Problem: at which strain along [100] under uniaxial stress does the volume per atom of BaSrTi2O6 (Imm2) reach 12.70 Å³, to within 0.02 Å³? This is answered by calculations with PET-MAD-S 1.6 in UPET. Only -1.2, 0, +1.2 and +2.4 % may be used as settings for the runs.

At 0 % the result is 12.48 Å³. So far the result is too low, and stretching a crystal usually gives it more volume. This points to +1.2 %, where we obtain 12.59 Å³.

A straight line through the two latest results meets the target near +2.4 %, so the next run is at +2.4 %: 12.71 Å³. That is close enough to the target, so we stop here.

The runs described above are collected in the following table, in the order they were performed.

| strain (%) | volume per atom (Å³) |
|---|---|
| 0 | 12.48 |
| 1.2 | 12.59 |
| 2.4 | 12.71 |